At which biaxial strain in the (0001) plane does the mean nearest-neighbour distance of Sb2Te2Se (R-3m) come to 2.969 Å, within 0.001 Å? Calculations with SevenNet-l3i5+D3(BJ) in SevenNet are used to answer this. Calculations are available only at the following settings: -2, -1, 0, +1 and +2 %.

The first run, at +1 %, gives 2.989 Å. It is known that stretching a crystal usually moves its atoms apart. With the current value too high, the next run therefore uses -1 % and returns 2.975 Å.

The last two runs, joined by a straight line, point to about -1.9 %. The nearest setting that can be used is -2 %, giving 2.968 Å. As this falls within the tolerance, the search is complete.